Among 11 crystals that contain bromine, which one reaches an effective hole mass of 3.708 mₑ, within 0.100 mₑ? Candidates are calculated one by one with GLLB-SC in GPAW 26.7.0. Before these runs, all structures were relaxed with PBE. For each candidate, the minimum direct gap is available from earlier calculations:

| candidate | structure | minimum direct gap (eV) |
|---|---|---|
| CsSnBr3 | cubic perovskite | 1.4 |
| Sr2IBrCl2 | R3m | 7.7 |
| AgBr | rock salt | 3.2 |
| Tl3BrCl2 | P-6m2 | 4.1 |
| KBrO3 | R3m | 6.1 |
| Ba2MgBr6 | P-3m1 | 6.3 |
| CsGeI2Br | Pmmm | 2.9 |
| MoTeBr | F-43m | 1.0 |
| Tl3I2Br | P-6m2 | 3.6 |
| Tl3BrF2 | P-6m2 | 3.9 |
| Cd4PTe2Br | Pmm2 | 0.9 |

For crystals that contain bromine, earlier results suggest that a larger minimum direct gap usually comes with a larger effective hole mass, so the choice follows that trend.

1. The first candidate is Cd4PTe2Br, and its effective hole mass comes out as 0.368 mₑ.
2. That is too low, so a crystal with a larger minimum direct gap comes next: Ba2MgBr6, whose minimum direct gap is 6.3 eV. It gives 3.684 mₑ.

Close enough: this is the crystal that was wanted.